This search looked for a crystal among 9 single layers whose in-plane Young's modulus was 111.23 N/m to within 3.00 N/m. Each candidate was calculated separately with r2SCAN+rVV10 in VASP. Earlier calculations had already given mean nearest-neighbour distance for every candidate. These values are listed below.

| candidate | mean nearest-neighbour distance (Å) |
|---|---|
| MoSeS | 2.4483 |
| MoTe2 | 2.7228 |
| NbS2 | 2.4753 |
| CdBr2 | 2.7876 |
| WTe2 | 2.7199 |
| NbTe2 | 2.8122 |
| CdI2 | 3.0015 |
| TaTe2 | 2.8006 |
| ReSeS | 2.4357 |

In earlier results for single layers, a lower in-plane Young's modulus was mostly found where the mean nearest-neighbour distance was larger. This trend guided the search. CdBr2 was calculated first and gave 28.04 N/m. Being too low, the value called for a crystal with a smaller mean nearest-neighbour distance. MoSeS, at 2.4483 Å, was chosen and gave 122.61 N/m. A straight line through the last two results put the target at a mean nearest-neighbour distance of about 2.4891 Å. Of the remaining candidates, NbS2 came nearest, with 2.4753 Å, and it gave 92.46 N/m. The search ended without a match. Based on the results so far and the rule that guided the search, the wanted crystal was expected to have a mean nearest-neighbour distance between 2.4483 Å and 2.4753 Å, but none of the untried candidates fell in that range. The closest result was that of MoSeS, at 122.61 N/m.